For Pd (fcc), we look for the thickness of a film with (001) faces at which the mean nearest-neighbour distance comes to 2.691 Å, allowing a deviation of 0.002 Å. Each run uses MEAM in LAMMPS. Calculations are available only at the following settings: 3.9, 9.7, 15.5 and 21.3 Å.

We begin at 15.5 Å and obtain 2.736 Å. The value is too high, but one result does not show the direction. A second run at 9.7 Å gives 2.727 Å. Moving further in the same direction, to 3.9 Å, we obtain 2.690 Å. With this result inside the tolerance, the search ends after three runs.

Each run described so far appears in the following table, in order of execution.

| thickness (Å) | mean nearest-neighbour distance (Å) |
|---|---|
| 15.5 | 2.736 |
| 9.7 | 2.727 |
| 3.9 | 2.690 |